# Finding a wanted formation energy among crystals of space group Imm2

The task is to find, among 9 crystals of space group Imm2, a crystal whose formation energy is -1.1286 eV/atom to within 0.0400 eV/atom. I run PBEsol calculations in GPAW for one candidate after another. The table shows the volume per atom of the candidates, taken from earlier calculations.

```json
[
  {"candidate": "Si5Ge", "volume per atom (Å³)": 20.5},
  {"candidate": "Ti3SiO4", "volume per atom (Å³)": 10.2},
  {"candidate": "AlGa4As5", "volume per atom (Å³)": 23.0},
  {"candidate": "Al2B3N5", "volume per atom (Å³)": 7.6},
  {"candidate": "AlGa2SbAs2", "volume per atom (Å³)": 24.9},
  {"candidate": "AgNO2", "volume per atom (Å³)": 13.4},
  {"candidate": "Al2InAsP2", "volume per atom (Å³)": 22.8},
  {"candidate": "Re3WB8", "volume per atom (Å³)": 9.1},
  {"candidate": "Ga2InAsP2", "volume per atom (Å³)": 22.9}
]
```

Among crystals of space group Imm2, a larger volume per atom mostly goes with a higher formation energy, as earlier results show. This tells me which candidate to try.

First I calculate Si5Ge, which gives 0.0084 eV/atom. To bring the value down, I go to a crystal with a smaller volume per atom: Re3WB8 (9.1 Å³). It gives -0.4380 eV/atom. Too high, so the next candidate should have a smaller volume per atom. I pick Al2B3N5, with 7.6 Å³, which gives -1.1117 eV/atom. This crystal meets the requirement, so no further candidates need to be checked.